This section looks at the volume per atom of Mg6AsP3 (R-3m). We look for the share of P replaced by Sb where it equals 24.514 Å³, within 0.400 Å³. All runs use PBEsol in VASP 6.6.1. Only the following settings are possible for the runs: 0, 33.3, 66.7 and 100 %.

At 33.3 %, the first run gives 23.380 Å³. The result is too low. One run is not enough to show the direction. So we also run at 0 %, which gives 21.875 Å³. From the last two runs, a straight line puts the target near 58 %. We use 66.7 %, which is nearest. This gives 25.165 Å³. Between 33.3 % and 66.7 % there is no other setting. The target of 24.514 Å³ lies between their results, but neither is within the tolerance. The closest is 66.7 %, with 25.165 Å³. A linear estimate gives about 55 %.